## Searching among crystals that contain sulfur for a given volume per atom

Which of 13 crystals that contain sulfur has a volume per atom of 16.993 Å³, to within 0.400 Å³? The volume per atom is calculated with PET-OMAD-S in UPET, one candidate at a time. The known mean atomic masses of the candidates are these.

\begin{tabular}{lr}
\hline
candidate & mean atomic mass (u) \\
\hline
Ag6AsPS8 (Pm) & 63.1 \\
InAgS2 (I-42d) & 71.7 \\
HfTi2SiS8 (Pmmm) & 46.6 \\
HgSnPb3S5 (I4mm) & 110.1 \\
Ga2CS (R3m) & 45.9 \\
Cd8TeSe4S3 (R3m) & 89.9 \\
AgAuS (Cmcm) & 112.3 \\
Zn3Cd2Hg3S8 (P3m1) & 80.0 \\
Sn4Pb4TeSe3S4 (I4/mmm) & 112.3 \\
Sn3SeS2 (Immm) & 83.2 \\
ZrHfS4 (P-4m2) & 66.3 \\
Li2S (antifluorite) & 15.3 \\
SiS2 (rutile) & 30.7 \\
\hline
\end{tabular}

For crystals that contain sulfur, earlier results indicate that the volume per atom is mostly larger where the mean atomic mass is higher. We let this steer the search.

The first candidate is AgAuS, whose volume per atom comes out at 19.780 Å³. Since the value is too high, we choose Sn3SeS2, with a lower mean atomic mass of 83.2 u, and obtain 24.500 Å³. Against expectation, Sn3SeS2 moves us away from the target, so the mean atomic mass alone cannot guide the choice. We go on. To bring the value down, we move to SiS2, whose mean atomic mass of 30.7 u is lower. Its result is 17.165 Å³. That matches the target of 16.993 Å³, so this crystal is the one sought.